At which biaxial strain in the (110) plane does the volume per atom of SrTiO3 (cubic perovskite) reach 12.14 Å³, give or take 0.02 Å³? Calculations with MS2 in VASP can answer that. Runs are possible at 0, +0.8, +1.6 and +2.4 %, and at no other settings.

To begin with, a run at 0 % gives 12.01 Å³. The value so far is too low. Since stretching a crystal usually gives it more volume, the next setting to try is +1.6 %, which gives 12.28 Å³. The linear estimate from the last two runs is about +0.77 %. The nearest setting to that is +0.8 %, and the run there gives 12.14 Å³. That is within the tolerance, so the search ends here after three runs.